The task is to find the share of Zn replaced by Mg at which ZnO (rock salt) has a volume per atom of 9.528 Å³, within 0.020 Å³, using r2SCAN calculations in the unnamed plane-wave code. Here the choice is restricted: a run can be set up at 0, 25, 50, 75 and 100 %, but nowhere else.

The first run, at 75 %, gives 9.412 Å³.

With the value too low and no direction yet known, the next calculation goes to 50 %. It returns 9.523 Å³. That is within the tolerance, so the search ends after two runs.